Here 9 crystals that contain magnesium are searched for a band gap of 0.628 eV, within 0.080 eV. PBEsol runs in the unnamed code take them one after another. Earlier calculations give the mean nearest-neighbour distance of each candidate:

| candidate | structure | mean nearest-neighbour distance (Å) |
|---|---|---|
| Mg14VGa | Amm2 | 3.04 |
| Ca3MgSe4 | Imm2 | 2.77 |
| MgZnSi2Sb2As2 | C2 | 2.47 |
| CaMg3Se4 | Cm | 2.59 |
| Mg3N2 | P6_3/mmc | 2.07 |
| MgZn2CdO4 | Pm | 1.99 |
| MgGeP2 | I-42d | 2.38 |
| CaMg3 | Fm-3m | 3.21 |
| Mg4AgAu3 | Im-3m | 2.82 |

Among crystals that contain magnesium, those with a larger mean nearest-neighbour distance mostly have a smaller band gap, according to earlier results. The choice follows that. A first run on CaMg3 returns a band gap of 0.000 eV. Below target, so Mg4AgAu3 is chosen for its smaller mean nearest-neighbour distance of 2.82 Å. It yields 0.000 eV. To bring the value up, the next candidate has a smaller mean nearest-neighbour distance: MgZnSi2Sb2As2 (2.47 Å). It returns 0.378 eV. Joining the last two results by a straight line points to a mean nearest-neighbour distance of roughly 2.24 Å. MgGeP2 lies nearest with 2.38 Å and yields 1.294 eV. The search ends without a match. Judging by the results so far and the rule behind the search, the wanted crystal should have a mean nearest-neighbour distance between 2.38 Å and 2.47 Å. None of the untried candidates falls in that range. The closest result was that of MgZnSi2Sb2As2, at 0.378 eV.